### Films with (11-20) faces that contain bismuth: search by surface energy

This page follows a search among 8 films with (11-20) faces that contain bismuth for a surface energy of 0.74 J/m², within 0.02 J/m². Each candidate gets its own SevenNet-l3i5 calculation in SevenNet. The table below lists the mean nearest-neighbour distance of each candidate from earlier calculations.

```
candidate         crystal structure    film  mean nearest-neighbour distance (Å)
MgSnBi2(11-20)                  R3m   7.3 Å                                2.895
Ga5BiSb4(11-20)                 R3m   4.4 Å                                2.660
Li2NbBiO6(11-20)                R-3  10.4 Å                                1.972
GaBiTeO6(11-20)                P312  10.4 Å                                1.963
AgSnBi(11-20)                  R-3m   9.0 Å                                2.849
NaBiTe2(11-20)                 R-3m   9.0 Å                                2.984
GaCu2Bi(11-20)                P-6m2   6.1 Å                                2.556
AlGaBi2(11-20)                 P3m1   8.9 Å                                2.735
```

We choose candidates using a trend from earlier results for films with (11-20) faces that contain bismuth: where the mean nearest-neighbour distance is larger, the surface energy is mostly lower. Our first calculation, for Ga5BiSb4(11-20), yields 0.34 J/m². The value falls short, and Li2NbBiO6(11-20) (mean nearest-neighbour distance 1.972 Å, which is smaller) comes next, giving 0.80 J/m². This is too high, so we move to a crystal with a larger mean nearest-neighbour distance: GaCu2Bi(11-20), with 2.556 Å. It gives 0.55 J/m². No untried candidate lies in the range the search now points to. The results and the search rule call for a mean nearest-neighbour distance between 1.972 Å and 2.556 Å. The closest we get is 0.80 J/m², for Li2NbBiO6(11-20), so the search ends without a match.